Runs with PBEsol in VASP are used to find the biaxial strain in the (001) plane at which the strain normal to the plane of Cu3Pd (Cu3Au type) equals 1.331 % within 0.300 %. Calculations are available only at the following settings: -2, -1, +1 and +2 %.

A first calculation at +2 % yields -2.888 %. So far the result is too low. It is known that a crystal that is stretched in a plane usually gets thinner across it. The search therefore continues with -1 % and obtains 1.347 %. This meets the target: at -1 % the value is 1.347 %, after two runs. An interpolation between the runs gives about -0.99 % for exactly 1.331 %.